### Matching a set effective electron mass within crystals of space group R3m

We look among 12 crystals of space group R3m for one whose effective electron mass is 0.08 mₑ, to within 0.02 mₑ. Each candidate is calculated separately with GLLB-SC in GPAW. The crystal structures were relaxed beforehand with PBEsol, a different method from the one used here.

From earlier calculations, the minimum direct gap of each candidate is already known:

```
candidate	minimum direct gap (eV)
GaAlSb2	0.69
Tl3AsS3	1.75
BeCdSeS	3.39
AlBN2	6.22
Ge2SnN4	1.98
ZnHgSeS	0.97
Ba2HF3	8.43
Mg3CdSe3S	3.94
NaCNO	8.36
Zn3CdSe3S	2.23
MgPbSeS	2.10
ZnPbSeS	2.57
```

Among crystals of space group R3m, a larger minimum direct gap has mostly gone with a larger effective electron mass in earlier results, so the search uses that.

Starting with ZnPbSeS, we get an effective electron mass of 0.50 mₑ. Since that is too high, we pick a crystal with a smaller minimum direct gap, namely GaAlSb2 at 0.69 eV. It gives 0.05 mₑ. Join the last two results with a straight line and the target falls at a minimum direct gap near 0.82 eV. We take ZnHgSeS, with 0.97 eV, and get 0.08 mₑ. So this is the crystal we were looking for.